## Solution: choosing one of the crystals of space group Ima2 by its effective electron mass

Here I look among 9 crystals of space group Ima2 for one with an effective electron mass of 0.434 mₑ within 0.010 mₑ, calculating each candidate in turn with PBEsol in the unnamed plane-wave code. Earlier calculations give the band gap of each candidate, as listed below.

| candidate | band gap (eV) |
|---|---|
| TiSiC2 | 1.115 |
| Lu2SO2 | 2.202 |
| SiO2 | 5.724 |
| Sr2In2O5 | 0.997 |
| HfPbN2 | 2.114 |
| ZnCd3SeS3 | 0.899 |
| GaBP2 | 0.508 |
| Ca2In2O5 | 1.020 |
| Ba2In2O5 | 0.992 |

I choose using a trend from earlier results for crystals of space group Ima2: where the band gap is larger, the effective electron mass is mostly larger as well.

For Sr2In2O5, my first candidate, I obtain 0.297 mₑ. Since that falls short, I pick HfPbN2, with the larger band gap of 2.114 eV. Its result is 0.427 mₑ. This crystal is the answer, and I need no further candidates.